Which of 12 zinc-doped crystals reaches a maximum gap near the Fermi level of 0.633 eV? A deviation of up to 0.100 eV is accepted. The candidates are calculated one after the other, using r2SCAN in VASP 6.6.1. Earlier calculations give the distance to the site's neighbours for every candidate. The table lists them.

```
candidate  crystal structure                             defect  mean distance to neighbours (Å)
Cd3TeSe2              P6_3mc         Zn-doped, cell of 36 atoms                             2.51
AlPO4                 C222_1         Zn-doped, cell of 24 atoms                             1.90
MgMnO3                   R-3         Zn-doped, cell of 40 atoms                             2.12
Sr2NiWO6                I4/m         Zn-doped, cell of 40 atoms                             2.07
GaAlAs2                 P3m1         Zn-doped, cell of 36 atoms                             2.45
YGa2N3                  P3m1         Zn-doped, cell of 24 atoms                             2.08
InGeSbTe4                  –  Zn-doped, sheet, cell of 28 atoms                             3.25
SiC                 wurtzite         Zn-doped, cell of 36 atoms                             2.04
Al5InN6                 P31m         Zn-doped, cell of 36 atoms                             2.05
AlN              zinc blende         Zn-doped, cell of 54 atoms                             2.01
InCu7O4                 C2/m         Zn-doped, cell of 24 atoms                             1.94
Cd2SnO4                 Pbam         Zn-doped, cell of 28 atoms                             2.24
```

For zinc-doped crystals, earlier results link the distance to the site's neighbours to the maximum gap near the Fermi level. A larger distance to the site's neighbours mostly means a smaller maximum gap near the Fermi level. Candidates are chosen accordingly.

The first calculation is for Zn-doped Cd2SnO4. The result is 1.101 eV. Since the value is too high, Zn-doped GaAlAs2 follows. Its distance to the site's neighbours of 2.45 Å is larger. The calculation gives 1.164 eV. Zn-doped GaAlAs2 did not bring the result closer. The distance to the site's neighbours is only a rough guide. Since the value is too high, Zn-doped Cd3TeSe2 follows. Its distance to the site's neighbours of 2.51 Å is larger. The calculation gives 0.585 eV. The condition is fulfilled by this crystal. No further candidates are examined.